**Target density of BaTiO3 (cubic perovskite) via control of biaxial strain in the (001) plane**

Target: density of BaTiO3 (cubic perovskite) equal to 5.94 g/cm³, tolerance 0.01 g/cm³. Variable: biaxial strain in the (001) plane. Method: r2SCAN. Program: GPAW. Runs are available only at the following settings: -1.2, 0, +1.2 and +2.4 %.

First run: setting 0 %, result 6.03 g/cm³. The current result is too high. It is known that stretching a crystal usually lowers its density. Accordingly, +1.2 % is chosen next. Result: 5.93 g/cm³. This is within the tolerance, and the search ends. Between the calculated points, 5.94 g/cm³ would be reached near +1.08 %, as obtained by interpolation.